### Which biaxial strain in the (110) plane gives Mn2Al (I4/mmm) the Fermi velocity we want

What biaxial strain in the (110) plane puts the Fermi velocity of Mn2Al (I4/mmm) at 2.268 ×10⁵ m/s? Within 0.005 ×10⁵ m/s is good enough. We try settings one by one with PBEsol in the unnamed code. Runs are possible at -1, -0.5, 0, +0.5 and +1 %. That's the full list.

The first run is at 0 %, and it gives 2.218 ×10⁵ m/s. The value is too low. To see which way it moves, we need a second run. At −1 % it's 2.266 ×10⁵ m/s. This one is within the tolerance. So we are finished. It took two runs.